# Finding the biaxial strain in the (0001) plane that gives ZrSiC2 (P3m1) a chosen volume per atom

We seek the biaxial strain in the (0001) plane at which ZrSiC2 (P3m1) has a volume per atom of 13.57 Å³, to within 0.03 Å³, and determine it with PET-OMat-S calculations in UPET 0.3.1. Calculations are available only at the following settings: -1.6, -0.8, 0, +0.8 and +1.6 %.

We begin at +1.6 % and obtain 13.83 Å³. The value so far is too high. Since stretching a crystal usually gives it more volume, the next setting lies on the side that corrects this, and it is +0.8 %. It gives 13.67 Å³. By a linear estimate from the two latest runs the target lies at about +0.30 %, so the next run is made at 0 %, the nearest setting available. It gives 13.51 Å³. The search ends without a setting that meets the tolerance. The neighbouring settings 0 % and +0.8 % give results on either side of 13.57 Å³, and of these 0 % comes closest, with 13.51 Å³. Interpolating linearly between them places the target at about +0.30 %.